At what biaxial strain in the (001) plane does the volume per atom of Ge2Sb2Te5 (Cm) come to 33.3 Å³, give or take 0.1 Å³? This search answers the question with PBE calculations run in VASP 6.6.1. Runs are available at -2, -1, 0, +1 and +2 % and at no other settings.

The first run, at -1 %, gives 31.7 Å³. The value obtained so far is too low. Since stretching a crystal usually gives it more volume, the next run uses +1 %, which gives 32.7 Å³. Drawing a straight line through the last two points puts the target near +2.2 %. We run the closest available setting, +2 %, and obtain 33.3 Å³. That is within the tolerance, and the search stops here, after three runs in total.